A wanted mean nearest-neighbour distance within a set of crystals that contain arsenic

Which of these 14 crystals that contain arsenic has a mean nearest-neighbour distance of 2.5508 Å, within 0.0100 Å? We calculate the mean nearest-neighbour distance with PBEsol in the unnamed code, one candidate at a time. Here are the candidates together with their known mean atomic mass.

```json
[
  {"candidate": "AlGa3As2P2", "structure": "P-1", "mean atomic mass (u)": 56},
  {"candidate": "TaVSi2As2", "structure": "P4mm", "mean atomic mass (u)": 73},
  {"candidate": "Al4In3As4P3", "structure": "R3m", "mean atomic mass (u)": 60},
  {"candidate": "V3Ga3As8", "structure": "P-6", "mean atomic mass (u)": 69},
  {"candidate": "Al4SbAs3", "structure": "P-43m", "mean atomic mass (u)": 57},
  {"candidate": "GaInAsP", "structure": "Pm", "mean atomic mass (u)": 73},
  {"candidate": "In7As5P2", "structure": "R3m", "mean atomic mass (u)": 89},
  {"candidate": "NbAsS4", "structure": "I-4", "mean atomic mass (u)": 49},
  {"candidate": "Al2GaIn2As5", "structure": "R3m", "mean atomic mass (u)": 73},
  {"candidate": "AlGaAg2As2I2", "structure": "C2", "mean atomic mass (u)": 90},
  {"candidate": "ScIrAs", "structure": "P-62m", "mean atomic mass (u)": 104},
  {"candidate": "Al4SbAs3", "structure": "Cm", "mean atomic mass (u)": 57},
  {"candidate": "AlIn2As3", "structure": "Imm2", "mean atomic mass (u)": 80},
  {"candidate": "Ag4As4Se7S", "structure": "R3m", "mean atomic mass (u)": 82}
]
```

For crystals that contain arsenic, earlier results give a useful rule: the mean atomic mass and the mean nearest-neighbour distance mostly rise together, so a higher mean atomic mass points to a larger mean nearest-neighbour distance. We let this guide the search.

1. The first candidate is Ag4As4Se7S, and its mean nearest-neighbour distance comes out as 2.6816 Å.
2. The result is above the target, so the next candidate should have a lower mean atomic mass. We take Al4In3As4P3, whose mean atomic mass is 60 u, and get 2.4556 Å.
3. A straight line through the last two results puts the target at a mean atomic mass of about 69 u. Of the candidates left, V3Ga3As8 comes nearest, with 69 u, and it gives 2.3924 Å.
4. With V3Ga3As8, the result moved away from the target although the mean atomic mass pointed the other way. We take this into account and go on. To bring the result up, we pick a crystal with a higher mean atomic mass, namely TaVSi2As2 at 73 u. The calculation gives 2.5460 Å.

That is within the tolerance, so this crystal is the one we wanted.